## Searching crystals that contain niobium for a target formation energy

Among 12 crystals that contain niobium, we search for one whose formation energy is -0.4394 eV/atom within 0.1000 eV/atom. The candidates are calculated one by one with MACE-MPA-0, using MACE. Earlier calculations provide the mean nearest-neighbour distance of every candidate, as summarized in the following table.

| candidate | mean nearest-neighbour distance (Å) |
|---|---|
| TaNbP2 (Pc) | 2.506 |
| GdNbO4 (I4_1/amd) | 1.951 |
| TaNbSe5 (I4mm) | 2.464 |
| Nb2CrFe (P4/mmm) | 2.673 |
| Hf5NbC3N3 (P3m1) | 2.270 |
| NaLiNb2O6 (R3) | 1.975 |
| Nb2NiRuSi2 (R-3m) | 2.471 |
| Nb4AlN5 (R-3m) | 2.156 |
| NbCrC (P4/nmm) | 2.028 |
| NbV2B3 (P-3m1) | 2.181 |
| NbAg7 (Im-3m) | 2.887 |
| TaNbV3Mn (R3m) | 2.612 |

To choose among the candidates, we relied on a trend seen in earlier results for crystals that contain niobium: a larger mean nearest-neighbour distance mostly comes with a higher formation energy.

We start with Nb4AlN5, which gives -0.9562 eV/atom. The result is below the target. We therefore pick NbV2B3, whose mean nearest-neighbour distance is larger at 2.181 Å, and obtain -0.4586 eV/atom. This crystal therefore meets the requirement, which completes the search after two runs.